**Searching films that contain ruthenium for a crystal of given surface energy**

Which of 9 films that contain ruthenium has a surface energy of 2.84 J/m², within 0.06 J/m²? The surface energy is computed one candidate at a time with r2SCAN in the unnamed code. Previous calculations provide the mean nearest-neighbour distance for each candidate, listed below.

<table>
<tr><th>candidate</th><th>crystal structure</th><th>film</th><th>mean nearest-neighbour distance (Å)</th></tr>
<tr><td>PtRu3(100)</td><td>Imm2</td><td>4.1 Å</td><td>2.4673</td></tr>
<tr><td>Ti5Ru4W(110)</td><td>P4/mmm</td><td>8.6 Å</td><td>2.5925</td></tr>
<tr><td>ThRu2Ge2(100)</td><td>I4/mmm</td><td>6.4 Å</td><td>2.5589</td></tr>
<tr><td>NiRu2Si6(100)</td><td>Immm</td><td>5.8 Å</td><td>2.3393</td></tr>
<tr><td>RuO2(110)</td><td>Pa-3</td><td>5.1 Å</td><td>1.8838</td></tr>
<tr><td>RuAs2(010)</td><td>Pnnm</td><td>9.3 Å</td><td>2.4088</td></tr>
<tr><td>Ta5RuW4(110)</td><td>P4/mmm</td><td>9.0 Å</td><td>2.7040</td></tr>
<tr><td>Al2CoRu(110)</td><td>P4/mmm</td><td>10.3 Å</td><td>2.4730</td></tr>
<tr><td>RuB2(100)</td><td>Pmmn</td><td>10.0 Å</td><td>1.8985</td></tr>
</table>

Going by past results for films that contain ruthenium, those with a larger mean nearest-neighbour distance mostly show a higher surface energy, and the candidate is chosen accordingly.

1. The first candidate is Ta5RuW4(110), with a surface energy of 3.07 J/m².
2. Too high. A smaller mean nearest-neighbour distance should help, so Ti5Ru4W(110) (2.5925 Å) comes next and yields 2.82 J/m².

That is the one, so no further candidates need to be checked.